This search looked among 12 crystals that contain antimony for one with a minimum direct gap of 2.66 eV, within 0.07 eV, calculating one candidate after another with PBE0@PBE in GPAW. The structures used here came from an earlier relaxation with PBE+D3(BJ).

Each candidate's mean atomic mass, known beforehand, is given in the table below.

| candidate | mean atomic mass (u) |
|---|---|
| Sb4Te4SeS (Cm) | 111 |
| Sb2S3 (Pnma) | 68 |
| Sb2Te3 (Pnma) | 125 |
| TaSbF8 (P2/m) | 45 |
| Sb2Se3 (Pnma) | 96 |
| Bi3SbS6 (R-3m) | 94 |
| Sb2TeSe2 (R-3m) | 106 |
| Sb4Se3S3 (Pmc2_1) | 82 |
| Sb2TeSeS (R3m) | 96 |
| Bi2Sb2Te3Se3 (Pm) | 128 |
| Bi2Sb2Te4SeS (Cm) | 128 |
| MgSbSe3 (R-3) | 77 |

Previous results for crystals that contain antimony indicated that the minimum direct gap mostly fell as the mean atomic mass rose, those with a higher mean atomic mass having a smaller minimum direct gap. The search followed this.

The calculation for Sb2TeSeS, taken first, gave 1.11 eV. Being too low, the result pointed to a lower mean atomic mass. Sb2S3 (68 u) was calculated next and gave 2.35 eV. Since the value fell short of the target, TaSbF8, with its lower mean atomic mass of 45 u, was taken next, giving 4.94 eV. Search stopped after three runs. The results and the guiding rule placed the mean atomic mass of the wanted crystal between 45 u and 68 u. No candidate left untried had a mean atomic mass in that interval. Closest result: Sb2S3, with 2.35 eV.